## Which biaxial strain in the (10-10) plane brings the volume per atom of MoP (WC type) to its target value

At what biaxial strain in the (10-10) plane does the volume per atom of MoP (WC type) come to 14.54 Å³, within 0.02 Å³? To answer this, we ran calculations with PBE in VASP at a sequence of settings. The set of settings we were able to run comprises -3, -2, -1 and 0 % and nothing else.

The search opened with a run at -1 %, which gave 14.36 Å³.

Since stretching a crystal usually gives it more volume, and the value found so far was too low, the search shifted to 0 %, where the result was 14.53 Å³. The result matches the target of 14.54 Å³ within the tolerance, and with two runs made the search was finished.